Question: at which strain along [11-20] under uniaxial stress does the volume per atom of GaInSe2 (P3m1) come to 26.2 Å³, within 0.1 Å³? I answer it with PET-MAD-S 1.6+D3(BJ) calculations in UPET. Only -3, -1.5, 0, +1.5 and +3 % can be computed, so I stay with those.

The first run, at -1.5 %, gives 26.5 Å³. I need to correct a value that is too high. Given that stretching a crystal usually gives it more volume, the setting to try is -3 %. It yields 26.2 Å³. That meets the target of 26.2 Å³, and I end the search.